We search 17 crystals of space group P3m1 that contain nitrogen for one with a shear modulus of 96.12 GPa, within 7.00 GPa. Each candidate is calculated separately with PET-OMat-S in UPET 0.3.1. Earlier calculations give the formation energy of each candidate. They are listed below.

| candidate | formation energy (eV/atom) |
|---|---|
| CdGeBiN | 0.352 |
| Ta2W4CN5 | -0.425 |
| HfWCN | -0.694 |
| W3MoN4 | -0.194 |
| Al2GaAs2N | -0.276 |
| NbMoN | -0.466 |
| TaCr2CN2 | -0.496 |
| ZrTiVN3 | -1.485 |
| Y3Sc2GaN6 | -1.492 |
| CrRuN2 | -0.087 |
| TaVCN | -0.726 |
| TaVN2 | -0.839 |
| Ga8P3N5 | -0.262 |
| AlBAsN | -0.560 |
| CdGeAsN | 0.115 |
| CdGeSbN | 0.252 |
| AlBPN | -0.774 |

Earlier results for crystals of space group P3m1 that contain nitrogen show that a higher formation energy mostly goes with a lower shear modulus. This guides the choice.

1. For CrRuN2, the first candidate, the shear modulus is 33.43 GPa.
2. Since the result is too low, the next candidate has a lower formation energy: AlBAsN, at -0.560 eV/atom, giving 95.48 GPa.

This crystal is the one we were looking for.